A target band gap of 3.525 eV for Cs2Mg2I3Br3 (Pm), within 0.009 eV, is approached by varying the share of Br replaced by Cl, with each run computed using LDA in GPAW. The crystal structures had been relaxed beforehand with PBEsol. Runs could be performed at 0, 33.3, 66.7 and 100 % only.

An initial run at 66.7 % yields 3.501 eV. A value below the target is obtained, so a second point is required to establish the trend. At 100 %, 3.523 eV results. The result falls within the tolerance, and the search was terminated at this point.